# Setting the lattice parameter b of Ba2Hf2SO5 (Pmmm) through the pressure

The task is set for Ba2Hf2SO5 (Pmmm). At which pressure does its lattice parameter b come to 4.73 Å, within 0.01 Å? Calculations with PET-OMat-S in UPET are used to answer this. Calculations can be carried out at 0, 3, 6, 9 and 12 GPa, and at no other settings.

The search is started at 0 GPa. The result is 4.77 Å.

The present value is too high. The side to search is set by a known relation: pressure usually shortens the lattice parameters. Accordingly 6 GPa is used. It yields 4.68 Å.

By a linear estimate, about 2.7 GPa is needed. This is rounded to 3 GPa. There, 4.73 Å is obtained.

With this, the tolerance is met after three runs. No further runs are made.